## Finding the biaxial strain in the (100) plane at which RbK5Cl6 (C2/m) reaches a wanted minimum direct gap

This search targets a minimum direct gap of 4.959 eV (within 0.006 eV) for RbK5Cl6 (C2/m), varying the biaxial strain in the (100) plane. All runs use PBEsol in VASP 6.6.1. Runs can be performed at 0, +0.75, +1.5 and +2.25 %, but not at any intermediate setting.

Starting at 0 %, we obtain 5.042 eV.

The first run used an end setting of the range and gave a value that is too high, so only settings on one side remain. We therefore continue with +1.5 %, which gives 4.961 eV. That result meets the target of 4.959 eV within the tolerance, and we stop after two runs.